We searched for the biaxial strain in the (010) plane at which Cd4SiGeO8 (P2/m) had a band gap of 0.448 eV, allowing a deviation of 0.020 eV. All runs used PBEsol in VASP 6.6.1. We restricted ourselves to 0, +0.8, +1.6 and +2.4 %, because no calculations could be carried out at any other setting.

At +0.8 %, the first calculation gave 0.677 eV. We were above the target and did not yet know the direction, so we tested 0 %. The result was 0.788 eV. A linear estimate from the last two runs put the target near +2.45 %. We used +2.4 %, the closest setting we could take, and obtained 0.449 eV. That result fell within the tolerance of the target, and we ended the search after three runs.